The aim is to find the pressure at which SnAs (rock salt) has a Poisson's ratio of 0.321, to within 0.001. Runs are made with PET-OMAD-S in UPET. Only the following settings can be run: 0, 1, 2, 3 and 4 GPa.

At 0 GPa the result is 0.314. First run: extreme setting, value too low. Only the settings on one side remain, so 1 GPa comes next. Result: 0.320. That is close enough to the target 0.321, and the search ends after two runs.